Calculations with VASP at the SOGGA level are employed to determine the thickness of a film with (10-10) faces at which the mean nearest-neighbour distance of PdTe (NiAs type) equals 2.725 Å within 0.002 Å. Because runs can be performed only at 3.6, 7.2, 10.8 and 14.4 Å, the discussion that follows is confined to these settings.

Starting at 10.8 Å, one obtains 2.720 Å. The first value undershoots, and to learn which way to proceed a run at 3.6 Å is added, which gives 2.672 Å. As the previous step moved away from the target, the search turns to the opposite side, at 14.4 Å, where the result is 2.726 Å. Since this meets the target of 2.725 Å within the tolerance, the search ended here, having required three runs in all.